Using PET-OMat-S+D3(BJ) in UPET 0.3.1, the surface energy was computed candidate by candidate to find, among 11 films that contain cadmium, one at 0.540 J/m² within 0.010 J/m².

For each candidate, the mean nearest-neighbour distance had been obtained in earlier calculations. These values are shown below.

```
candidate,crystal structure,film,mean nearest-neighbour distance (Å)
Cd5Te2Se3(100),Imm2,4.5 Å,2.64
CdSnO3(11-20),R-3,11.0 Å,2.09
MgZn2Cd2Te5(11-20),R3m,4.5 Å,2.66
Zn4CdSe5(100),I-4m2,4.0 Å,2.41
Zn3Cd2SeS4(11-20),R3m,6.0 Å,2.37
ZnCd2S3(100),C2,6.0 Å,2.36
CdZnS2(11-20),P3m1,3.9 Å,2.35
Zn3CdS4(11-20),P3m1,5.9 Å,2.32
CdSnSbP(11-20),R3m,4.4 Å,2.56
CdHgTeS(11-20),R3m,6.5 Å,2.59
Cd5Te4Se(11-20),R3m,9.1 Å,2.74
```

For films that contain cadmium, earlier results indicated that the surface energy was mostly lower when the mean nearest-neighbour distance was larger. The choice of candidates followed this trend. First, 1.351 J/m² was obtained for CdSnO3(11-20). To lower the result, we selected MgZn2Cd2Te5(11-20), whose mean nearest-neighbour distance of 2.66 Å was larger, and obtained 0.351 J/m². The last two results, joined by a straight line, pointed to a mean nearest-neighbour distance of about 2.55 Å. Among those left, CdSnSbP(11-20) was closest at 2.56 Å, and it gave 0.546 J/m². The search among crystals ended here, as this candidate matched the target within the tolerance.